### Target density among crystals that contain nitrogen

We search 17 crystals that contain nitrogen for a density of 16.2 g/cm³ within 0.5 g/cm³. The density of each candidate is calculated separately with PET-MAD-S 1.6 in UPET.

Below, each candidate is listed with its known mean atomic mass.

| candidate | mean atomic mass (u) |
|---|---|
| Li3N (P6_3/mmc) | 8.71 |
| Zr2TaNbN4 (P-6m2) | 64.04 |
| B4PN3 (Cm) | 14.53 |
| TiMoN2 (R3m) | 42.96 |
| WN (WC type) | 98.92 |
| TiNb5C3N3 (Cm) | 49.20 |
| Ga4As3N (P3m1) | 64.71 |
| Hf2Si3PbN8 (C2) | 54.32 |
| HfNbMo2N4 (P2/m) | 64.92 |
| HfTaCN (P4/mmm) | 96.36 |
| Sc4In3N7 (R3m) | 44.45 |
| InCu2N (Cmcm) | 63.98 |
| Ti2NbCN2 (Imm2) | 38.11 |
| Al4P3N (P-43m) | 26.86 |
| Al5InAs2N4 (Cm) | 37.97 |
| Al2GaAsN2 (I-4m2) | 37.77 |
| AlB2N3 (Cmc2_1) | 15.10 |

Among crystals that contain nitrogen, a higher mean atomic mass mostly goes with a higher density. This is known from earlier results. We use it to choose the next candidate. Candidate 1 is Hf2Si3PbN8. Its density is 7.5 g/cm³. Since the value is too low, WN is taken next for its higher mean atomic mass of 98.92 u. The result is 16.2 g/cm³. WN meets the target with 16.2 g/cm³ after two runs.